**Protocol: setting the volume per atom of Si5Ge6Sn (Pm) through the strain along [100] under uniaxial stress**

We look for the strain along [100] under uniaxial stress that brings the volume per atom of Si5Ge6Sn (Pm) to 23.19 Å³ within 0.02 Å³, calculating with PBE in VASP. Within this protocol, a run can be made at each of -1.6, -0.8, 0, +0.8 and +1.6 %, and at no setting outside this list.

Starting at 0 %, the result is 23.09 Å³.

The value so far is too low. Since stretching a crystal usually gives it more volume, the next run moves to +0.8 %, which gives 23.20 Å³. The result lies close enough to the target of 23.19 Å³, and the search stops after two runs.